The question was at which pressure the mean nearest-neighbour distance of WMo (R-3m) reaches 2.685 Å, to within 0.001 Å. I've tried to answer it with PET-OMAD-S calculations in UPET 0.3.1. I should mention that I'm limited to 0, 3, 6 and 12 GPa, and runs at any other setting aren't possible.

To begin with I did a run at 6 GPa and got 2.677 Å.

Because pressure usually brings the atoms closer together, a value that is too low tells you which side of the range to search. I therefore went to 3 GPa and got 2.685 Å.

That falls within the tolerance, so no further runs were needed.